The question here is which share of Ga replaced by In brings the Young's modulus of AlGa5P6 (Pm) to 84.8 GPa within 0.8 GPa, and we address it with PET-OMat-S in UPET. Runs were possible at 40, 60, 80 and 100 % and at no other settings, which limits the question to these points.

The search opens with a run at 60 %, which gives 94.4 GPa. The value is too high. Because one run cannot indicate the direction, a second one at 40 % is needed, and it gives 101.2 GPa. A linear estimate from the last two runs points to about 88 %, so we run at 80 %, the closest available setting, and obtain 89.3 GPa. Drawing a straight line through the last two results places the target near 95 %. The run at 100 %, the nearest possible setting, gives 84.3 GPa. This meets the target of 84.8 GPa within the tolerance, and the search stops.